The aim was a volume per atom of 22.44 Å³ for La2TeO2 (I4/mmm), within 0.06 Å³, by adjusting the biaxial strain in the (001) plane. All runs were PBE calculations in VASP. I should mention that I'm limited to -2, -1, 0, +1 and +2 %, and runs at any other setting aren't possible.

I started at 0 %, which gave 22.57 Å³. So far the value had come out too high. As stretching a crystal usually gives it more volume, the sensible next step was -1 %, and that run gave 22.29 Å³. So the search ends without a match. The target, 22.44 Å³, falls between the results for the neighbouring settings -1 % and 0 %, and neither is within the tolerance. The closest result is 22.57 Å³, for 0 %. On a straight line between the two, the target would be met at about -0.5 %.